Using PBE+D3(BJ) in GPAW, we look for a crystal with a density of 2.983 g/cm³, within 0.200 g/cm³, among 14 crystals that contain phosphorus. The candidates are calculated one by one. Before starting, here is the mean atomic mass of every candidate:

```
candidate          mean atomic mass (u)
LaP (rock salt)                      85
MgCuPI (R3m)                         61
Si3Ge3As2P4 (Cm)                     48
BPO4 (I222)                          18
LiBeP (P4/nmm)                       16
SiPbP2 (P3m1)                        74
SbAs2PI2 (P-6m2)                     93
ZrHfP2Cl2 (Pm)                       67
InCuP2Se6 (P-31c)                    71
ScNbP2I2 (Pm)                        76
Zn2HgAsP (P4mm)                      87
Al2AsPSe4S4 (P2)                     50
GaIn2As2P (P3m1)                     80
Al2GaP3 (P3m1)                       36
```

We pick candidates with one trend in mind. In earlier results for crystals that contain phosphorus, a higher mean atomic mass mostly came with a higher density. First we calculate LiBeP and obtain 2.111 g/cm³. The value is too low, so we choose BPO4, which has a higher mean atomic mass of 18 u. The calculation gives 2.480 g/cm³. We need a higher result, which points to a higher mean atomic mass. Al2GaP3, with 36 u, gives 2.935 g/cm³. That is close enough: Al2GaP3 gives 2.935 g/cm³. The search is finished after three runs.